# Search among crystals that contain aluminium for a given elastic constant C33

Using MACE-MPA-0 in MACE, the elastic constant C33 is calculated for candidates from 14 crystals that contain aluminium in turn until one lies within 10.0 GPa of 84.7 GPa.

The formation energy of each candidate is known from earlier calculations and is listed below.

```
candidate    structure  formation energy (eV/atom)
Al4Ga3As7          R3m                     -0.4295
Zn2AlCu5        I4/mmm                     -0.1360
Al5InSbN5         P3m1                     -0.8844
ScAlIn2N4          R3m                     -0.5877
GaAlSb2          P-4m2                     -0.1688
Y2AlInO6            R3                     -2.9831
Y2ScAlO6        P4/mmm                     -3.2348
Al7NiPt2Ru4       P4mm                     -0.7910
YAlRu3Si      P6_3/mmc                     -0.5246
AlGaIn2Sb4        P3m1                     -0.1309
YAl3O6              R3                     -3.2163
AlInO3        P6_3/mmc                     -2.4253
AlCu2Ir         P4/mmm                     -0.0727
Al8Sb4As3P         R3m                     -0.2988
```

The candidates are crystals that contain aluminium. For such crystals that contain aluminium, earlier results link a higher formation energy with a lower elastic constant C33 in most cases. The choice relies on this link. Starting with Al5InSbN5, the result is 105.4 GPa. Since the value is above the target, a crystal with a higher formation energy is chosen next. This is ScAlIn2N4 (-0.5877 eV/atom), which gives 374.2 GPa. The value for ScAlIn2N4 went the wrong way, which shows that formation energy does not fully determine the result. The search continues. To bring the value down, AlGaIn2Sb4 is calculated next, with a higher formation energy of -0.1309 eV/atom. It yields 85.6 GPa. This crystal is the one that was looked for, and the search ends here.